## Search for the biaxial strain in the (001) plane that gives ZrSi2 (Cmcm) the wanted mean nearest-neighbour distance

Here the question is at what biaxial strain in the (001) plane the mean nearest-neighbour distance of ZrSi2 (Cmcm) comes to 2.5708 Å within 0.0004 Å, and it is answered by PBEsol calculations run in ABINIT 10.8.3. Only the settings -1, -0.5, 0, +0.5 and +1 % were accessible in the calculations.

The search begins at -0.5 %, where the result is 2.5643 Å. Because stretching a crystal usually moves its atoms apart, a result that is too low points to 0 % as the next setting. That run gives 2.5663 Å.

A linear estimate from the last two points puts the target near +1.12 %, so the next run is at +1 %, the closest available setting. It yields 2.5708 Å. This lies within the tolerance, so the search ends here.